Among 11 crystals of space group P-3m1 that contain nickel, I looked for one with a maximum atomic spin moment of 3.1 μB within 0.1 μB, calculating the maximum atomic spin moment with PBEsol in Quantum ESPRESSO for one candidate at a time.

From earlier calculations, I compiled the volume per atom of all candidates, as listed below.

```
candidate  volume per atom (Å³)
Fe3Co2Ni                   11.0
Mn2NiO3                     9.8
Al2Ni9Ge                   10.9
CoNi2                      10.4
Ni2Pd                      12.0
NiPt                       13.1
Co2NiRu3                   12.0
Co2NiCu3                   10.9
NiPd                       12.8
Ni2Pt                      12.3
Na2NiO2                    13.6
```

Within crystals of space group P-3m1 that contain nickel, earlier calculations show that the maximum atomic spin moment mostly moves against the volume per atom, such that a larger volume per atom means a smaller maximum atomic spin moment. The search followed this trend.

I started the search with Ni2Pd, whose maximum atomic spin moment came out as 0.8 μB. With the result too low, I selected Mn2NiO3, which has a smaller volume per atom of 9.8 Å³. It yielded 3.8 μB. A straight line through the last two results puts the target at a volume per atom of about 10.3 Å³. Of the remaining candidates, CoNi2 comes closest, at 10.4 Å³, and it gave 1.8 μB. The search did not yield a crystal with the target value of 3.1 μB. From the trend in my results and the rule I followed, the volume per atom of such a crystal should lie between 9.8 Å³ and 10.4 Å³, but no candidate that I have not yet computed falls there. The closest was Mn2NiO3, with 3.8 μB.